This search looked for a crystal among 10 crystals that contain calcium whose Young's modulus came to 115.5 GPa within 3.0 GPa, calculating each candidate in turn with PBEsol in the unnamed plane-wave code. The mean nearest-neighbour distance of each candidate was known from earlier calculations and is listed in the table below.

| candidate | mean nearest-neighbour distance (Å) |
|---|---|
| Ca3Ag3SbAs2 (P-62m) | 2.8414 |
| CaMnF6 (Fm-3m) | 1.8573 |
| CaPt6B2 (P6/mmm) | 2.2291 |
| CaGe3Se2S2 (P4/mmm) | 2.7666 |
| BaCaSn2O6 (P4/mmm) | 2.1901 |
| Ca3SiTe (P-6m2) | 3.0762 |
| Ca2Cl3F (Pmn2_1) | 2.5299 |
| Ba2CaWO6 (I4/m) | 2.1271 |
| Ca3Ag3As2P (P-6) | 2.7524 |
| SrCaZn4P4 (C2/m) | 2.5189 |

Since earlier results for crystals that contain calcium had mostly paired a larger mean nearest-neighbour distance with a lower Young's modulus, this relation was used to pick the next candidate. The search started with CaPt6B2, for which the result was 121.6 GPa. This was too high, so a crystal with a larger mean nearest-neighbour distance came next: SrCaZn4P4, with 2.5189 Å. It gave 114.3 GPa. This crystal was the one sought, and no further candidates were examined.